Minimum direct gap across crystals that contain carbon: finding a suitable candidate

We look among 12 crystals that contain carbon for one with a minimum direct gap of 4.29 eV, to within 0.20 eV. Each candidate is calculated separately with PBEsol+D3 in GPAW. The structures used here were first relaxed with PBEsol. The tabulated values were then calculated on those fixed structures. For each candidate the mean atomic mass is known in advance. The values are as follows.

```
candidate,mean atomic mass (u)
BaCO3 (R-3c),39
Mg2C (antifluorite),20
CO2 (P4_12_12),15
SiC (wurtzite),20
Se2C (Ima2),57
CaCO3 (R-3c),20
SiC (P6_3mc),20
CdCO3 (R-3c),34
SiC (zinc blende),20
GeC (wurtzite),42
MgCO3 (R-3c),17
SrCO3 (R-3c),30
```

For crystals that contain carbon, previous results indicate that the minimum direct gap mostly falls as the mean atomic mass rises: a higher mean atomic mass tends to mean a smaller minimum direct gap. The choice of candidate follows this trend.

We start with MgCO3. It gives 5.61 eV. That is above the target, so the next candidate should have a higher mean atomic mass: SrCO3, whose mean atomic mass is 30 u. It gives 4.85 eV. The last two results, joined by a straight line, indicate a mean atomic mass of about 40 u. The next candidate is therefore BaCO3, whose mean atomic mass of 39 u is closest, and the calculation gives 4.32 eV. That meets the requirement, and this crystal is the one the search was after. The search took three runs.